For In2TeSe (Fmmm), we look for the biaxial strain in the (010) plane that brings the density to 6.013 g/cm³, within 0.009 g/cm³. Each setting is calculated with vdW-DF-cx, using SIESTA. The calculations are limited to -2.25, -1.5, -0.75 and 0 %, and no other settings are possible.

At -2.25 % the result is 6.194 g/cm³. The value so far is too high. Since stretching a crystal usually lowers its density, the next setting should lie on the side that corrects this, so the next run uses -0.75 %. It gives 6.067 g/cm³. A straight line through the last two runs reaches the target at about -0.11 %. The nearest available setting is 0 %, which gives 6.008 g/cm³. Since this lies within the tolerance, the setting is accepted and the search ends.